Here we search among 15 crystals of space group Fm-3m for one with an electronic permittivity of 4.708, within 0.100. Each candidate is calculated in turn with PBEsol in the unnamed plane-wave code.

Before starting, we gather the band gaps of the candidates from earlier calculations, as shown in the table below.

| candidate | band gap (eV) |
|---|---|
| Li6CdBr8 | 3.2 |
| K2AgSbCl6 | 1.1 |
| Sr2HfGeO6 | 4.6 |
| Ba2TiSnO6 | 3.0 |
| BaZr2PbO6 | 2.9 |
| GeF3 | 3.5 |
| Na6CdCl8 | 4.1 |
| Sr2LaNbO6 | 3.1 |
| Tl2SiF6 | 4.8 |
| Ba2TiPbO6 | 1.6 |
| SiF3 | 4.1 |
| Cs2PtCl6 | 2.0 |
| SnF3 | 2.7 |
| Ba2HfTiO6 | 2.5 |
| PbF3 | 1.8 |

Among crystals of space group Fm-3m, a larger band gap has mostly gone together with a lower electronic permittivity in earlier results. This helps us decide which candidate to try.

1. Starting with Na6CdCl8, we get 2.659.
2. That is too low, so next comes a crystal with a smaller band gap: Ba2HfTiO6, whose band gap is 2.5 eV. It gives 5.571.
3. A linear estimate from the last two results places the target near a band gap of 3.0 eV. The closest remaining candidate is Ba2TiSnO6, at 3.0 eV, which gives 5.340.
4. Too high, so we move to a larger band gap and try GeF3 (3.5 eV). Its result is 2.591.
5. The straight line through the last two results meets the target at a band gap of about 3.1 eV, so Sr2LaNbO6, with 3.1 eV, comes next. It gives 4.673.

This is the crystal we were looking for, and the search ends here.